# Finding a target mean nearest-neighbour distance among crystals that contain niobium

Among 11 crystals that contain niobium, we look for a mean nearest-neighbour distance of 2.4707 Å, to within 0.0300 Å, running PW91 in SIESTA for one candidate after another.

Already known for every candidate is its mean atomic mass, given here.

| candidate | mean atomic mass (u) |
|---|---|
| TaNbO5 (I4mm) | 50.6 |
| Sr2TiNbO6 (P4/mmm) | 41.2 |
| HfTiNb2Si8 (Amm2) | 53.1 |
| NbMoN2 (R-3m) | 54.2 |
| NaScNb2O6 (P4/mmm) | 35.0 |
| TaNbBi2 (Imm2) | 173.0 |
| LiNbO3 (R3c) | 29.6 |
| NbPO5 (P4/nmm) | 29.1 |
| Nb3AlPtW3 (R3) | 131.5 |
| NbRh3 (Cu3Au type) | 100.4 |
| NbP (P6_3/mmc) | 61.9 |

For crystals that contain niobium, a higher mean atomic mass has mostly gone with a larger mean nearest-neighbour distance in earlier results. The choice is guided by that.

For NbRh3, the first candidate, the mean nearest-neighbour distance is 2.7569 Å. That is too high, so a crystal with a lower mean atomic mass is next: NbP, whose mean atomic mass is 61.9 u. It gives 2.4577 Å. With a result matching 2.4707 Å, this crystal is the one looked for. It took two runs.